Among 10 crystals of space group C2/m, a crystal with a formation energy of -0.99 eV/atom within 0.10 eV/atom is sought. The formation energy is obtained for one candidate after another from PBEsol calculations in VASP.

The table below lists the mean nearest-neighbour distance of each candidate, as known from earlier calculations.

```
candidate    mean nearest-neighbour distance (Å)
PtRu2                                      2.615
MgHfO3                                     1.961
La2Nb2O9                                   2.001
Ta2VC3                                     2.152
Ge8Se5S3                                   2.718
Li2Cu2AgCl5                                2.323
FeCoSi4                                    2.301
Nb3W4                                      2.756
W3Mo5                                      2.716
Ti2Cr2C3                                   1.977
```

Within crystals of space group C2/m, earlier results show a higher formation energy for most of those with a larger mean nearest-neighbour distance. This serves as a guide in choosing among the candidates.

1. A first calculation, for La2Nb2O9, gives -2.84 eV/atom.
2. The result lies below the target, so PtRu2 is taken next because of its larger mean nearest-neighbour distance of 2.615 Å. It gives 0.01 eV/atom.
3. A linear estimate from the last two results places the target near a mean nearest-neighbour distance of 2.400 Å. The closest remaining candidate is Li2Cu2AgCl5, at 2.323 Å. Its result is -0.96 eV/atom.

This crystal meets the target of -0.99 eV/atom within the tolerance and is the one sought.